We have 8 cadmium-doped crystals that contain sulfur. We want one whose change in volume per atom is 0.509 %, give or take 0.090 %. Candidates are calculated one by one with rVV10 in the unnamed plane-wave code.

Each candidate's distance to the site's neighbours is already known from earlier work. Here they are.

| candidate | crystal structure | defect | mean distance to neighbours (Å) |
|---|---|---|---|
| ZrS2 | CdI2 type | Cd-doped, cell of 27 atoms | 2.727 |
| WS2 | P6_3/mmc | Cd-doped, cell of 24 atoms | 2.596 |
| SnS2 | P6_3mc | Cd-doped, cell of 54 atoms | 2.686 |
| Zn2In2S5 | R3m | Cd-doped, cell of 36 atoms | 2.540 |
| GeSb4Te6S | P-3m1 | Cd-doped, cell of 48 atoms | 3.100 |
| GaS | P6_3/mmc | Cd-doped, cell of 32 atoms | 2.537 |
| As2S3 | P2_1/c | Cd-doped, cell of 40 atoms | 2.594 |
| Bi2Sb2Te5S | Cm | Cd-doped, cell of 30 atoms | 3.121 |

Earlier results for cadmium-doped crystals that contain sulfur show a pattern. Those with a larger distance to the site's neighbours mostly have a smaller change in volume per atom. This guides our choice.

The first candidate is Cd-doped Bi2Sb2Te5S. Its change in volume per atom comes out at -0.988 %. Too low. The next candidate should have a smaller distance to the site's neighbours. We take Cd-doped GeSb4Te6S (3.100 Å), which gives -0.819 %. That is too low. So we pick a crystal with a smaller distance to the site's neighbours: Cd-doped ZrS2, whose distance to the site's neighbours is 2.727 Å. It gives -2.064 %. Cd-doped ZrS2 does not follow the rule of thumb. Its result is further from the target. Other things besides the distance to the site's neighbours matter, so we press on. A smaller distance to the site's neighbours should bring the value up. So we try Cd-doped GaS, at 2.537 Å. The result is 0.487 %. That matches 0.509 %. The search ends after four runs.